Here the biaxial strain in the (100) plane is varied until the density of MgZn3Cd2O6 (Cm) comes to 5.61 g/cm³, allowing 0.01 g/cm³ either way. Each run is an r2SCAN calculation in VASP. The set of settings is fixed at 0, +1.2, +2.4 and +3.6 %, and runs outside that set are not possible.

The first run, at 0 %, gives 5.66 g/cm³. Here it helps to recall that stretching a crystal usually lowers its density. The value is currently too high, so the next run uses +1.2 % and gives 5.61 g/cm³. That is within tolerance of the target, so the search stops here.